Search for a target minimum direct gap among crystals of space group Pnma

The search covers 12 crystals of space group Pnma, with the goal of a minimum direct gap of 4.56 eV to within 0.10 eV. Candidates are calculated one by one with r2SCAN+rVV10 as implemented in VASP. The atomic positions and cell shapes were optimized in advance with another method, r2SCAN.

The mean atomic mass of each candidate is already known and is listed in the table below.

| candidate | mean atomic mass (u) |
|---|---|
| CsGeI3 | 117 |
| Mg2SiO4 | 20 |
| SrZrO3 | 45 |
| NaZnF3 | 29 |
| CsPbBr3 | 116 |
| InCdBr3 | 93 |
| PbF2 | 82 |
| Cs2O | 94 |
| Ca2SiO4 | 25 |
| CaInBr3 | 79 |
| HfO2 | 70 |
| MgInBr3 | 76 |

Earlier results for crystals of space group Pnma show that those with a higher mean atomic mass mostly have a smaller minimum direct gap. This guides the choice of candidates.

1. The search begins with Cs2O, and the calculation gives 2.07 eV.
2. This is too low, so the next candidate should have a lower mean atomic mass: Mg2SiO4, with 20 u. It gives 5.60 eV.
3. A straight line fitted to the previous two results reaches the target at a mean atomic mass of about 42 u. Of those not yet calculated, SrZrO3 (45 u) comes nearest and yields 4.27 eV.
4. The last two results, joined by a straight line, indicate a mean atomic mass of about 40 u. The next candidate is therefore NaZnF3, whose mean atomic mass of 29 u is closest, and the calculation gives 4.55 eV.

Since this result is within the tolerance of the target value, the search among the candidates is complete.